**Tuning the lattice parameter b of Ag2PdO2 (Immm) by share of O replaced by N**

Sought: the share of O replaced by N at which Ag2PdO2 (Immm) has a lattice parameter b of 4.496 Å, within 0.004 Å. Calculated with PBEsol in VASP. Runs are possible only at the following settings: 0, 7.14, 12.5 and 25 %.

At 7.14 % the result is 4.477 Å. The result lies below the target, and a single run gives no direction. The run at 0 % gives 4.496 Å. This is within the tolerance. The search is complete after two runs.